**The density of states near the Fermi level of Fe2NiRu (P4/mmm) as a function of strain along [001] under uniaxial stress**

For Fe2NiRu (P4/mmm), we want the strain along [001] under uniaxial stress at which its density of states near the Fermi level equals 1.35 states/eV per atom within 0.02 states/eV per atom. Runs with PBEsol in Quantum ESPRESSO 7.5 settle this. Only the settings 0, +1, +2 and +3 % were available for the calculations.

We start at 0 %, which gives 1.25 states/eV per atom. Because the starting setting was already at the edge of the range, a result that is too low leaves the search with only one direction to move in. Trying +2 % next gives 1.45 states/eV per atom. A straight line through the last two runs reaches the target at about +1.0 %. The nearest available setting is +1 %, which gives 1.35 states/eV per atom. The result is within the tolerance, so the search is complete after three runs in total.